Calculations with LDA in the unnamed code are used to find which of 11 crystals of the CsCl type reaches a lattice parameter a of 2.841 Å, within 0.040 Å. We go through the candidates one by one. The table below gives the mean atomic mass of each candidate, which is known in advance.

| candidate | mean atomic mass (u) |
|---|---|
| NiAl | 42.84 |
| RbCl | 60.46 |
| TlBr | 142.14 |
| RuAl | 64.03 |
| BeNi | 33.85 |
| TlI | 165.64 |
| TlCl | 119.91 |
| CaO | 28.04 |
| CoAl | 42.96 |
| ZrOs | 140.73 |
| GdRh | 130.08 |

A trend from earlier results guides the choice. Among crystals of the CsCl type, those whose mean atomic mass is higher mostly have a lattice parameter a that is larger. We begin with BeNi. Its lattice parameter a comes out as 2.555 Å. The result falls short of the target. So we look for a higher mean atomic mass and take RuAl, with 64.03 u. Its result is 2.954 Å. A linear estimate from the last two results points to a mean atomic mass of about 55.48 u. Among the remaining crystals, RbCl is closest at 60.46 u, and it yields 3.786 Å. This is a setback. RbCl lands further from the target, contrary to the rule of thumb, which shows that the mean atomic mass is not the only factor. We keep searching. We are above the target, so the next crystal should have a lower mean atomic mass. NiAl fits, with 42.84 u, and gives 2.833 Å. We stop at NiAl. Its value of 2.833 Å meets the target of 2.841 Å, after four runs in total.